# Mean nearest-neighbour distance of Ba2CaTi3O9 (P4/mmm) versus biaxial strain in the (001) plane: search for a target value

The mean nearest-neighbour distance of Ba2CaTi3O9 (P4/mmm) should reach 2.152 Å, within 0.001 Å. The biaxial strain in the (001) plane needed for this is found by PBE calculations in VASP. Calculations are available only at 0, +0.5, +1 and +1.5 %.

We start at +1 % and obtain 2.148 Å.

Because stretching a crystal usually moves its atoms apart, a value that is too low points to the next setting, +1.5 %. It gives 2.152 Å. With the target of 2.152 Å met within tolerance, no further run is needed. The search took two runs.